Here is a search problem. For Mn3FeGe4 (R3), at which pressure does the density come to 8.100 g/cm³ within 0.020 g/cm³? The runs use PBE in VASP. For this exercise, a calculation can be done at 0, 2, 4 and 6 GPa, but not in between or beyond these values.

Our first try is at 0 GPa, and it comes out at 7.989 g/cm³.

So far the result is too low. Here it helps that pressure raises the density. Following that, we move to 2 GPa, which gives 8.097 g/cm³.

This meets the target of 8.100 g/cm³ within the tolerance, which took two runs in all.